## Screening films with (110) faces that contain sulfur by electron affinity

Target: an electron affinity of 2.180 eV, within 0.100 eV, among 13 films with (110) faces that contain sulfur. Candidates were calculated one by one with PBEsol in Quantum ESPRESSO. For each candidate, the band gap from earlier calculations is as follows:

| candidate | crystal structure | film | band gap (eV) |
|---|---|---|---|
| Pb5TeS4(110) | I4/m | 13.4 Å | 0.78 |
| ZrSiSO3(110) | – | 9 Å, S at the surface | 2.07 |
| Na2PS3(110) | C2/m | 11.1 Å | 2.80 |
| Zn2SO(110) | P4/mmm | 9.5 Å | 0.57 |
| NaLaS2(110) | I4_1/amd | 6.1 Å | 1.92 |
| PtSnS4(110) | Imma | 10.2 Å | 0.59 |
| KHS(110) | P2_1/m | 9.5 Å | 3.20 |
| Zn3SO2(110) | Cmc2_1 | 5.1 Å | 2.07 |
| HfSnS4(110) | Imma | 7.7 Å | 0.90 |
| GeSnSeS(110) | Pmc2_1 | 5.8 Å | 1.24 |
| CdS(110) | zinc blende | 4.2 Å | 2.05 |
| AgGaS2(110) | I-42d | 16.0 Å | 1.42 |
| Hg2SeS(110) | Pmc2_1 | 7.4 Å | 0.57 |

For films with (110) faces that contain sulfur, earlier results show that a larger band gap mostly goes with a smaller electron affinity. The choice of candidate follows this. First up is Pb5TeS4(110): its electron affinity comes out at 3.544 eV. Too high. A larger band gap should help, so NaLaS2(110) (1.92 eV) comes next, giving 2.438 eV. Above the target, hence a larger band gap: ZrSiSO3(110), with 2.07 eV, gives 4.405 eV. The rule of thumb fails for ZrSiSO3(110), whose result moved away from the target. Clearly the band gap is not the whole story, and the search continues. To bring the value down, a candidate with a larger band gap is taken: KHS(110), at 3.20 eV. The result is 1.411 eV. A straight line through the last two results puts the target at a band gap of about 2.91 eV. Of those left, Na2PS3(110) comes nearest (2.80 eV), and it gives 2.172 eV. This crystal matches the target of 2.180 eV, and the search stops.